For YSc3InN5 (Cm), we search for the strain along [010] under uniaxial stress that brings the volume per atom to 11.990 Å³ within 0.010 Å³. Each run is an LDA calculation in VASP. Only the settings 0, +1.2, +2.4 and +3.6 % can be computed, and the search is restricted to these values.

We start at 0 % and obtain 11.829 Å³.

The result so far is too low, and stretching a crystal usually gives it more volume. On that basis the search continues with +2.4 %, which returns 11.990 Å³.

This is within the tolerance, so the search ends here.